The question addressed here was at which strain along [0001] under uniaxial stress the density of states near the Fermi level of Nb3AlPtMo3 (R3) would equal 1.25 states/eV per atom to within 0.01 states/eV per atom. It was answered with PBE calculations in FLEUR. The grid of settings comprised -2, -1, 0, +1 and +2 % only.

The first run, at 0 %, gave 1.23 states/eV per atom.

Since the value was below the target and one run gave no indication of direction, a second calculation was performed at +1 %, yielding 1.25 states/eV per atom.

With this result inside the tolerance, the search ended.